For ZnHg3TeSe2S (Pm), we are looking for the biaxial strain in the (001) plane that gives an in-plane stress of 0.97 GPa within 0.20 GPa. Each run is a Stillinger-Weber calculation in LAMMPS. The available settings are -2, -1, +1 and +2 %, and nothing in between can be run.

At -1 %, the starting point, the result is -0.96 GPa.

Our current value is too low, and more stretching needs more tensile stress. That tells us which side to search, so the next setting was +1 %, giving 0.90 GPa. That is within the tolerance, so the search ends here after two runs.